Calculations at the PET-OMat-S level in UPET are used here to find at which biaxial strain in the (0001) plane the strain normal to the plane of ZrHf2Ti2N5 (R3m) equals -1.3 %, within 0.1 %. For now, the runs are limited to the settings -1.5, -0.75, +0.75 and +1.5 %.

The search begins at +0.75 %, which gives -0.6 %.

Our value at this stage is too high, and a crystal that is stretched in a plane usually gets thinner across it. The next setting is therefore +1.5 %, with a result of -1.2 %.

With this result inside the tolerance, no further runs are needed.